I look for the biaxial strain in the (001) plane that gives WMoO6 (P4mm) a volume per atom of 14.294 Å³, within 0.020 Å³. Method: r2SCAN, run in VASP. Runs are possible at 0, +0.75, +1.5 and +2.25 % only.

I begin with 0 % and get 14.068 Å³. I need to correct a value that is too low. Given that stretching a crystal usually gives it more volume, the setting to try is +1.5 %. It yields 14.296 Å³. That meets the target of 14.294 Å³, and I end the search.